# Mo4Se7S (Cm): density against pressure

Target: a density of 7.58 g/cm³ for Mo4Se7S (Cm), within 0.02 g/cm³. The pressure is varied in PET-OMAD-S+D3(BJ) runs with UPET. We can run at 0, 1, 2, 3 and 4 GPa only.

The first run, at 0 GPa, gives 7.29 g/cm³.

Because pressure raises the density, a value that is too low points to 1 GPa as the next setting. It gives 7.40 g/cm³.

A straight line through the last two runs reaches the target at about 2.6 GPa. The nearest available setting, 3 GPa, gives 7.58 g/cm³.

That is close enough to the target of 7.58 g/cm³, and the search stops after three runs.